For 10 crystals that contain platinum, rSCAN calculations in VASP 6.6.1 determine the density one crystal at a time until one matches 15.7 g/cm³ within 0.3 g/cm³. Each candidate comes with a known mean atomic mass, listed below.

| candidate | structure | mean atomic mass (u) |
|---|---|---|
| Ti4PdPt3Si4 | P-43m | 82.96 |
| Al4AgPtRu2 | R-3m | 76.63 |
| Ag3Pt | P2/m | 129.67 |
| BaPt5 | P6/mmm | 185.46 |
| TiPt3 | Cu3Au type | 158.28 |
| LaPtSn | P-62m | 150.90 |
| Pt7Si4 | P-6m2 | 134.35 |
| Ni2PtIrSi2Ge2 | Pm | 88.26 |
| CdPt3O6 | Cmmm | 79.36 |
| LuPt3 | Cu3Au type | 190.05 |

This trend holds for crystals that contain platinum in earlier results: as the mean atomic mass gets higher, the density mostly gets higher. It guides which candidate comes next.

Pt7Si4 comes first and gives a density of 14.3 g/cm³.

To raise the value, the next candidate is LaPtSn, with a higher mean atomic mass of 150.90 u. It gives 10.5 g/cm³.

Contrary to the rule of thumb, LaPtSn moves the result away from the target, so the mean atomic mass does not tell the whole story. Since the value is too low, we move to a higher mean atomic mass and calculate LuPt3 (190.05 u), which yields 18.9 g/cm³.

A linear estimate from the last two results places the target near a mean atomic mass of 175.14 u. The closest remaining candidate is BaPt5, at 185.46 u, which yields 15.9 g/cm³.

That matches the target of 15.7 g/cm³ within the tolerance, and the search ends after four runs.